Identifying a crystal with a set band gap among crystals that contain sulfur

Which of 13 crystals that contain sulfur has a band gap of 1.325 eV, within 0.100 eV? We calculate band gap for one candidate at a time, at the r2SCAN-L level with VASP. The structures used here come from relaxations with HSE06+D3. The mean atomic mass of each candidate is already known and listed below.

| candidate | structure | mean atomic mass (u) |
|---|---|---|
| Bi4Sb2Te3Se4S2 | P-1 | 122.8 |
| BiSb5Te3Se4S2 | P1 | 105.4 |
| CS2 | Cmce | 25.4 |
| Sb6Te3Se4S2 | P-1 | 99.6 |
| Bi3Sb3Te3Se4S2 | P1 | 117.0 |
| SiS2 | CdI2 type | 30.7 |
| GeSeS | Pc | 61.2 |
| Bi6Te3Se4S2 | P-1 | 134.4 |
| H2C7S6 | P-1 | 18.6 |
| Hf2TiSe4S2 | C2/m | 87.2 |
| CSO | R3m | 20.0 |
| GeS2 | P2_1/c | 45.6 |
| ZrHf4S10 | C2/m | 75.1 |

Within crystals that contain sulfur, previous results link a higher mean atomic mass mostly to a smaller band gap. The next candidate is chosen with this in mind.

The calculation for SiS2 comes first and returns 1.655 eV. Since the value is too high, GeS2 is tried next, having a higher mean atomic mass of 45.6 u. It yields 2.718 eV. The result for GeS2 moved away from the target, against the rule of thumb, so mean atomic mass is not the only factor. The search continues. Next is Hf2TiSe4S2, whose mean atomic mass of 87.2 u is higher. Its result is 0.330 eV. A straight line through the last two results puts the target at a mean atomic mass of about 69.9 u. Closest among those left is ZrHf4S10 (75.1 u), which gives 1.327 eV. With this, the crystal sought is found after four runs.